Finding the share of Cd replaced by Zn that gives CdS (wurtzite) a chosen lattice parameter a

At which share of Cd replaced by Zn does the lattice parameter a of CdS (wurtzite) reach 3.8943 Å, within 0.0200 Å? Calculations with PET-OMat-S in UPET 0.3.1 answer this. Calculations can be run only at the settings 0, 33.3, 66.7, 83.3 and 100 %, so the answer has to be taken from among these values.

Starting at 100 %, the calculation gives 3.8491 Å.

A result below the target from the first run, made at an extreme setting, leaves only one side of the range to explore. The search therefore moves to 66.7 %, where the value is 3.9654 Å.

A linear estimate from the last two results places the target near 87 %, so the next run is at 83.3 %, the closest setting. It gives 3.9065 Å.

This is within the tolerance of the target, so the search ends after three runs.